Screening crystals of space group Cm that contain oxygen by lattice parameter c

The task: find, among 11 crystals of space group Cm that contain oxygen, a crystal whose lattice parameter c is 6.732 Å, within 0.100 Å. Each candidate gets its own RPBE calculation in SIESTA.

For each candidate, the table gives the known mean atomic mass.

| candidate | mean atomic mass (u) |
|---|---|
| MgZnCdO3 | 41.68 |
| MgZnO2 | 30.42 |
| Y2HfSiO7 | 45.13 |
| Hf2WMoO10 | 56.91 |
| Zn2CdO3 | 48.53 |
| Ta3VN4O4 | 59.48 |
| Lu2HfSiO7 | 60.77 |
| Hf2TiSnO8 | 54.30 |
| Mg3ZnCd2O6 | 38.26 |
| MgZn3Cd2O6 | 45.10 |
| Mg2CdO3 | 34.84 |

For crystals of space group Cm that contain oxygen, earlier results link a higher mean atomic mass to a smaller lattice parameter c in most cases. We let this steer the search.

Our first choice, Mg3ZnCd2O6, yields 8.119 Å. Too high. A higher mean atomic mass should help, so we try Hf2TiSnO8 (54.30 u) and get 7.948 Å. Since the value lies above the target, we move to a higher mean atomic mass and take Lu2HfSiO7, at 60.77 u. It yields 5.258 Å. A linear estimate from the last two results points to a mean atomic mass of about 57.22 u. We take Hf2WMoO10, at 56.91 u the closest remaining candidate, and obtain 7.190 Å. A straight line through the last two results puts the target at a mean atomic mass of about 57.83 u. Of the candidates left, Ta3VN4O4 comes nearest (59.48 u), and it gives 6.668 Å. That value matches the target, 6.732 Å, and the search ends after five runs.